A density of 7.871 g/cm³, within 0.030 g/cm³, was sought for PbTe (rock salt) by varying the share of Te replaced by S. All runs were performed with PBEsol in VASP. No settings other than 0, 25, 50, 75 and 100 % can be used in the calculations.

Initially, a value of 8.318 g/cm³ was obtained at 0 %. With the first run placed at the end of the range and its value found to be too high, the settings on one side were excluded. The calculation at 25 % followed and gave 8.152 g/cm³. By a linear estimate, the target is reached at about 67 %. The run at the nearest setting, 75 %, yielded 7.867 g/cm³. With this, the target was reached to within the tolerance after three runs in total.

A complete list of the runs, arranged in order of execution, is given in the following table.

```json
[
  {"share replaced (%)": 0, "density (g/cm³)": 8.318},
  {"share replaced (%)": 25, "density (g/cm³)": 8.152},
  {"share replaced (%)": 75, "density (g/cm³)": 7.867}
]
```